**Screening crystals that contain silicon by Fermi velocity**

This entry searches 12 crystals that contain silicon for one whose Fermi velocity is 4.80 ×10⁵ m/s to within 0.20 ×10⁵ m/s. Candidates are calculated one after another with PBE, using the unnamed code. The table below lists the volume per atom for each candidate, taken from earlier calculations.

<table>
<tr><th>candidate</th><th>volume per atom (Å³)</th></tr>
<tr><td>MnAlCoSi (F-43m)</td><td>11.2</td></tr>
<tr><td>PtSi (I-4m2)</td><td>15.9</td></tr>
<tr><td>GdScSi2 (Amm2)</td><td>20.3</td></tr>
<tr><td>WSiGe (I4mm)</td><td>14.5</td></tr>
<tr><td>Pd2SiGe (P4/mmm)</td><td>15.1</td></tr>
<tr><td>SiPb3 (R3m)</td><td>37.3</td></tr>
<tr><td>Si2GeC (P3m1)</td><td>15.5</td></tr>
<tr><td>CoNiSi2 (Pmm2)</td><td>11.5</td></tr>
<tr><td>FeSi (rock salt)</td><td>13.1</td></tr>
<tr><td>Co2SiGe (P4/mmm)</td><td>11.7</td></tr>
<tr><td>HfSi (Cmmm)</td><td>17.7</td></tr>
<tr><td>Ni2Si (antifluorite)</td><td>12.5</td></tr>
</table>

Earlier results for crystals that contain silicon show that those with a larger volume per atom mostly have a higher Fermi velocity, and this guides the choice of candidates.

1. The search opens with MnAlCoSi, for which the result is 3.09 ×10⁵ m/s.
2. That is too low, so a crystal with a larger volume per atom is chosen next: HfSi, whose volume per atom is 17.7 Å³. It gives 5.02 ×10⁵ m/s.
3. A linear estimate through the previous two points places the target at a volume per atom near 17.0 Å³. Of the untried candidates, PtSi with 15.9 Å³ lies closest and comes out at 7.25 ×10⁵ m/s.
4. The rule of thumb fails for PtSi, whose result lies further from the target than before. Evidently the volume per atom is not the only factor, and the search proceeds. To bring the result down, a crystal with a smaller volume per atom is needed, and CoNiSi2, with a volume per atom of 11.5 Å³, gives 3.96 ×10⁵ m/s.
5. A straight line through the last two results puts the target at a volume per atom of about 12.6 Å³. Of the candidates left, Ni2Si comes nearest, at 12.5 Å³, and gives 4.29 ×10⁵ m/s.
6. Since the result lies below the target, the next candidate should have a larger volume per atom. The crystal WSiGe, with 14.5 Å³, gives 4.72 ×10⁵ m/s.

The value is close enough to the target of 4.80 ×10⁵ m/s, so the search ends with this crystal.